At which strain along [0001] under uniaxial stress does the band gap of AlIn2P3 (P3m1) come to 1.763 eV, within 0.010 eV? This is determined from HSE06 calculations carried out in VASP 6.6.1. The crystal structures used here had previously been relaxed with PBE. The set of settings at which runs are possible is limited to -1.6, -0.8, 0, +0.8 and +1.6 %.

The search begins at 0 %, where the value is 1.905 eV.

This is too high, and a single run does not show in which direction to move. A second run is therefore made at +1.6 %, giving 1.770 eV.

With this result inside the tolerance, the search ends.